# Determination of the strain along [0001] under uniaxial stress at which Ti3Nb2CN4 (R3m) attains a target transverse strain

The question addressed was at which strain along [0001] under uniaxial stress the transverse strain of Ti3Nb2CN4 (R3m) attains 0.574 %, within 0.070 %. It was answered by PET-OMAD-S calculations performed with UPET. Only the settings -2, -1, +1 and +2 % can be used for the runs.

The first run, at +1 %, gave −0.328 %. A value that is too low has been obtained up to this point. Since a crystal that is stretched in one direction usually shrinks across it, the setting −2 % is selected next, and the result is 0.734 %. With the target lying between the results for −2 % and +1 %, the next calculation was performed at −1 %, which gave 0.364 %. Between −2 % and −1 %, which are neighbours among the available settings, the target of 0.574 % is passed, but neither of their results falls within the tolerance. The result closest to the target is that of −2 %, with 0.734 %. By a straight line between the two results, the target would be reached at about −1.6 %.

A record of the runs, in the order in which they were made, is given below.

```
strain (%)  transverse strain (%)
1                          −0.328
−2                          0.734
−1                          0.364
```